Search over number of layers for a wanted minimum direct gap in HfSeS (P3m1)

For HfSeS (P3m1), find the number of layers that gives a minimum direct gap of 2.538 eV, within 0.005 eV. Method HSE06@PBE, program GPAW. All structures had been relaxed with PBE+D3(BJ) before these calculations. The settings are limited to 1, 2, 3 and 5 layers.

First run at 5 layers: 2.493 eV. Value too low at the extreme setting of the first run. That leaves settings on one side only. Next: 2 layers, giving 2.537 eV. The target of 2.538 eV is met within tolerance, so the search stops here.